### Finding the biaxial strain in the (100) plane at which VW4Si7Ge3 (Cm) reaches a target volume per atom

We look for the biaxial strain in the (100) plane at which VW4Si7Ge3 (Cm) has a volume per atom of 14.072 Å³. A difference of 0.040 Å³ is allowed. The runs use PET-OMat-S in UPET. Only a fixed set of settings can be used. These are -3.6, -2.4, -1.2 and 0 %.

We begin with -3.6 % and obtain 13.287 Å³. So far the result is too low. Because stretching a crystal usually gives it more volume, the next setting is -2.4 %. It gives 13.529 Å³.

We draw a straight line through the last two results. It meets the target near +0.3 %. We run at 0 %, the closest setting, and get 14.046 Å³. It is within the tolerance. So three runs were enough to reach the target.